We searched 10 crystals of space group Cmm2 for one with a density of states near the Fermi level of 0.668 states/eV per atom, within 0.020 states/eV per atom. Each candidate was calculated in turn with r2SCAN in VASP 6.6.1.

Below, the candidates are listed with their known mean atomic mass.

| candidate | mean atomic mass (u) |
|---|---|
| Zr3Ge2PbC2 | 81 |
| Ta2NbWMo2 | 138 |
| Si5GeC2 | 30 |
| Si3Ge2SnC2 | 47 |
| NbMo | 94 |
| HfTiSiGe | 82 |
| TaAgW2 | 164 |
| Cr5W3 | 101 |
| Si5Sn2Pb | 73 |
| TiNbSiGe | 60 |

For crystals of space group Cmm2, earlier results show that the density of states near the Fermi level is mostly higher where the mean atomic mass is higher. The search made use of this.

For HfTiSiGe, the first candidate, the density of states near the Fermi level is 0.467 states/eV per atom. The value is too low. The next candidate, Cr5W3, has a higher mean atomic mass of 101 u and gives 0.616 states/eV per atom. To raise the result, we chose Ta2NbWMo2, whose mean atomic mass is higher (138 u). This gives 0.682 states/eV per atom. The result lies within the tolerance. This crystal is the one sought for a target of 0.668 states/eV per atom, found after three runs.